Which of 9 crystals of four elements has a formation energy of −2.6423 eV/atom, within 0.0800 eV/atom? The search answers this by calculating one candidate at a time with PBEsol in GPAW.

The table shows the mean nearest-neighbour distance for each candidate. These values were obtained in earlier calculations.

```
candidate           mean nearest-neighbour distance (Å)
HfMoCN (R3m)                                      2.186
CoNi2Ir3Si3 (P3m1)                                2.320
ZrHfGe2O8 (I-4m2)                                 1.824
Ta2NbSi2Ge4 (C222)                                2.604
CsPbI2Cl (Pmmm)                                   3.209
Fe2SnPbO6 (R3)                                    2.015
CdSnSeS (R3m)                                     2.791
Zn2SiGeN4 (Pc)                                    1.849
Mg2NbAlO6 (Fm-3m)                                 2.021
```

For crystals of four elements, earlier results link mean nearest-neighbour distance and formation energy. A higher value of one mostly comes with a higher value of the other. The choice of candidates follows this. Candidate 1 is Fe2SnPbO6, with a formation energy of −1.3003 eV/atom. The target is lower than this. A smaller mean nearest-neighbour distance is needed. ZrHfGe2O8, with 1.824 Å, yields −2.6194 eV/atom. This value is close enough to the target. No further crystal is checked.